Adjusting biaxial strain in the (001) plane to reach a set density for Ti4Si3Ge (P2/m)

For Ti4Si3Ge (P2/m), the biaxial strain in the (001) plane that gives a density of 4.793 g/cm³, within 0.006 g/cm³, is sought here with PBE in CP2K 2026.2. The accessible settings are limited to -2.4, -1.6, -0.8 and 0 %, and no intermediate values can be run.

A first run at 0 % yields 4.752 g/cm³.

It is known that stretching a crystal usually lowers its density. With the current value too low, the search moves to −0.8 %, and the run returns 4.794 g/cm³.

Here the result falls within the tolerance, which concludes the search.

An interpolation between the runs places exactly 4.793 g/cm³ at about −0.781 %.